The target is a static permittivity of 12.61 for GeO2 (Pbcn), with a tolerance of 0.09, and the setting to be varied is the biaxial strain in the (001) plane. The calculations are done with r2SCAN in the unnamed plane-wave code. Runs can be carried out only at -1.5, -0.75, 0, +0.75 and +1.5 %, so the answer has to be found among these settings.

The initial run is made at 0 % and gives 13.01. This is too high, and a single run does not show which way the setting should move, so a second run is made at -1.5 %. It gives 12.32. By a linear estimate from the two most recent runs, the target lies at about -0.87 %. The calculation at the nearest available setting, -0.75 %, gives 12.63. This is close enough to the target to end the search, which took three runs in total.